Among 12 crystals that contain niobium, one with a formation energy of -0.37 eV/atom is sought, within 0.05 eV/atom. The candidates are calculated one by one with PET-OMat-S in UPET.

The following values of the mean nearest-neighbour distance were calculated earlier. There is one per candidate.

```json
[
  {"candidate": "Ta3Nb3PN5 (C2)", "mean nearest-neighbour distance (Å)": 2.22},
  {"candidate": "TiNb2Al8 (C2/m)", "mean nearest-neighbour distance (Å)": 2.72},
  {"candidate": "Sr2NbInS6 (Pmm2)", "mean nearest-neighbour distance (Å)": 2.54},
  {"candidate": "Ta2Nb5C7 (C2/m)", "mean nearest-neighbour distance (Å)": 2.23},
  {"candidate": "Ta2NbC3 (Cmmm)", "mean nearest-neighbour distance (Å)": 2.23},
  {"candidate": "Nb4Cr2C3 (P-3m1)", "mean nearest-neighbour distance (Å)": 2.11},
  {"candidate": "Ta7NbC8 (C2/m)", "mean nearest-neighbour distance (Å)": 2.23},
  {"candidate": "Ti3Nb2Cu5 (P3m1)", "mean nearest-neighbour distance (Å)": 2.66},
  {"candidate": "NbAl5 (P6_322)", "mean nearest-neighbour distance (Å)": 2.82},
  {"candidate": "NbW3 (Cu3Au type)", "mean nearest-neighbour distance (Å)": 2.89},
  {"candidate": "Sr3Nb2S7 (C2/m)", "mean nearest-neighbour distance (Å)": 2.60},
  {"candidate": "ZrNbAu2 (Amm2)", "mean nearest-neighbour distance (Å)": 2.85}
]
```

Among crystals that contain niobium, a larger mean nearest-neighbour distance usually goes with a higher formation energy. The search uses this to pick the next candidate. The first candidate is Ta2Nb5C7. Its formation energy comes out as -0.56 eV/atom. This lies below the target. Next is Sr3Nb2S7, whose mean nearest-neighbour distance is larger, at 2.60 Å. Its result is -1.44 eV/atom. The result for Sr3Nb2S7 moved away from the target, against the rule of thumb. So the mean nearest-neighbour distance is not all that counts. The search goes on. Since the value lies below the target, we turn to a crystal with a larger mean nearest-neighbour distance, namely NbW3 with 2.89 Å, and obtain 0.48 eV/atom. From a straight line through the last two results, the mean nearest-neighbour distance should be about 2.76 Å. TiNb2Al8, with 2.72 Å, is the nearest one left. It gives -0.35 eV/atom. This crystal meets the target. No further candidates were checked.